Target: a minimum direct gap of 2.218 eV, give or take 0.090 eV. Candidates: 12 crystals that contain selenium. Method: HSE03 in VASP, one crystal per run. Structure relaxation was done separately, with PBEsol.

For each candidate we already have the mean atomic mass:

```
candidate	structure	mean atomic mass (u)
LaCuSeO	P4/nmm	74.36
ZnBeSe2	P3m1	58.08
Na3SbSe4	I-43m	63.33
HgPbSeS	P3m1	129.71
MgH2SeO5	C2/c	20.59
CaZnSe2	P3m1	65.85
Al2Se3	R3	58.18
In4SeS3	Pm	79.30
Rb2Se	antifluorite	83.30
Ge2BiSbSe5	Cm	96.76
Mg2Zn4Te3Se3	P3m1	77.49
ZrHfSe4	Pc	97.60
```

Earlier results on crystals that contain selenium link the two properties. Where the mean atomic mass is higher, the minimum direct gap is mostly smaller, and this guides which candidate to try. The first run, for HgPbSeS, gives 1.088 eV. The value falls short. A lower mean atomic mass should help, so ZrHfSe4, at 97.60 u. It gives 1.239 eV. Since that is too low, we pick a crystal with a lower mean atomic mass, namely Mg2Zn4Te3Se3 at 77.49 u. It gives 1.501 eV. A straight line through the last two results puts the target at a mean atomic mass of about 22.46 u. Of the candidates left, MgH2SeO5 comes nearest, at 20.59 u, and gives 5.423 eV. Linear estimate from the last two results: a mean atomic mass of about 67.09 u. The closest remaining candidate is CaZnSe2 (65.85 u). Result: 2.264 eV. That matches the target of 2.218 eV, so this crystal is the one, found after five runs.